The aim is to find, among 12 films that contain bromine, one with an electron affinity of 4.601 eV, within 0.100 eV. Candidates are calculated one after the other with PBEsol in SIESTA. Known values of the band gap, from previous calculations, for all candidates:

| candidate | crystal structure | film | band gap (eV) |
|---|---|---|---|
| RbBr(110) | rock salt | 14.5 Å | 4.0 |
| TlBr(110) | rock salt | 13.9 Å | 2.4 |
| Cs2PtBr6(110) | Fm-3m | 7.5 Å | 1.5 |
| Cs2PtBr4F2(110) | – | 8 Å, F at the surface | 1.5 |
| CuAgBrCl(11-20) | P3m1 | 6.0 Å | 1.8 |
| Sr2MgH5Br(10-10) | – | 9 Å, Br at the surface | 2.0 |
| RbBrO3(11-20) | R3m | 6.1 Å | 3.9 |
| Cs2SnBrCl5(100) | I4mm | 11.1 Å | 2.3 |
| RbZnBr3(10-10) | P6_3/mmc | 6.4 Å | 3.6 |
| Li4BrCl3(11-20) | R-3m | 9.3 Å | 4.7 |
| Cs2TiBr3Cl3(11-20) | R3m | 14.8 Å | 1.7 |
| Cs3BrCl2(11-20) | P-3m1 | 9.9 Å | 4.4 |

For films that contain bromine, earlier results link a larger band gap to a smaller electron affinity in most cases. Candidates are chosen with this in mind.

For RbBrO3(11-20), the first candidate, the electron affinity is 2.676 eV.

This is too low, so the next candidate has a smaller band gap: Cs2SnBrCl5(100), with 2.3 eV. It gives 4.424 eV.

A straight line through the last two results puts the target at a band gap of about 2.1 eV. Of the remaining candidates, Sr2MgH5Br(10-10) comes nearest (2.0 eV) and gives 2.409 eV.

Contrary to the rule of thumb, Sr2MgH5Br(10-10) lies further from the target. Factors other than the band gap play a part. The search goes on. Since the value is below the target, the search moves to a smaller band gap. Cs2PtBr6(110), at 1.5 eV, yields 4.580 eV.

This crystal is the one sought, and the search stops after four runs.